Searching among films with (0001) faces for a crystal with a chosen surface energy

This workflow searches 16 films with (0001) faces for one whose surface energy equals 1.369 J/m² to within 0.060 J/m², calculating candidates one after another with MACE-MPA-0+D3(BJ) in MACE 0.3.16.

As a starting point, the workflow draws on earlier calculations of the mean nearest-neighbour distance, listed here for every candidate.

```
candidate	crystal structure	film	mean nearest-neighbour distance (Å)
Mg2Pt3O8(0001)	R-3m	14.5 Å	2.0275
Gd2O3(0001)	P-3m1	17.5 Å	2.3080
Ga2O3(0001)	R-3c	9.0 Å	1.8864
Ge3N4(0001)	P6_3/m	4.7 Å	1.7993
SiO2(0001)	P3_221	12.7 Å	1.6048
GaInO3(0001)	R-3	9.4 Å	1.9955
La2O3(0001)	P-3m1	12.1 Å	2.4210
Sc2O3(0001)	R-3c	9.4 Å	2.0304
In2O3(0001)	R-3c	12.1 Å	2.1035
Y2O3(0001)	P-3m1	11.6 Å	2.2834
Si3N4(0001)	P6_3/m	4.4 Å	1.6708
GeS2(0001)	P3_221	9.2 Å	2.1691
Al2O3(0001)	R-3c	10.8 Å	1.8063
Sn3N4(0001)	P6_3/m	8.6 Å	2.0276
GeO2(0001)	P3_221	15.2 Å	1.7551
NaMo3Se3(0001)	P6_3/m	6.7 Å	2.6407
```

The choice is guided by earlier results for films with (0001) faces, where the surface energy is mostly lower when the mean nearest-neighbour distance is larger.

Beginning with Si3N4(0001), the workflow obtains a surface energy of 3.019 J/m². Since the result lies above the target, a crystal with a larger mean nearest-neighbour distance is taken next: La2O3(0001), at 2.4210 Å, which gives 0.974 J/m². The linear estimate from the last two results is a mean nearest-neighbour distance of about 2.2761 Å. Among those left, Y2O3(0001) lies closest (2.2834 Å) and gives 1.075 J/m². A straight line through the last two results puts the target at a mean nearest-neighbour distance of about 1.8829 Å. Of the remaining candidates, Ga2O3(0001) comes closest with 1.8864 Å, and it gives 1.360 J/m². With this value the crystal meets the requirement, and no further candidates need to be calculated.